We have 10 crystals of space group P-3m1 that contain phosphorus and want the one whose minimum direct gap is 0.97 eV, give or take 0.04 eV. Each candidate is calculated separately with PBE in VASP.

The table below gives the known mean atomic mass of each candidate.

| candidate | mean atomic mass (u) |
|---|---|
| BaMg2P2 | 49.58 |
| CaCd2P2 | 65.37 |
| Li3Bi2PS6 | 55.18 |
| SrZn2P2 | 56.07 |
| CaZn2P2 | 46.56 |
| SrCd2P2 | 74.88 |
| SrMg2P2 | 39.64 |
| Mg3P2 | 26.97 |
| BaSrMg4P4 | 44.61 |
| Na3Bi2PS6 | 59.19 |

What helps in picking candidates is that, for crystals of space group P-3m1 that contain phosphorus, earlier results mostly pair a higher mean atomic mass with a smaller minimum direct gap.

First up is SrZn2P2, with a minimum direct gap of 0.84 eV. That is too low, so the next candidate should have a lower mean atomic mass: Li3Bi2PS6, with 55.18 u. It gives 0.57 eV. Contrary to the rule of thumb, Li3Bi2PS6 ends up further from the target, so other things besides the mean atomic mass matter. We are below the target, so I chose CaZn2P2, which has a lower mean atomic mass (46.56 u). The calculation gives 0.99 eV. So this crystal is the one, found after three runs.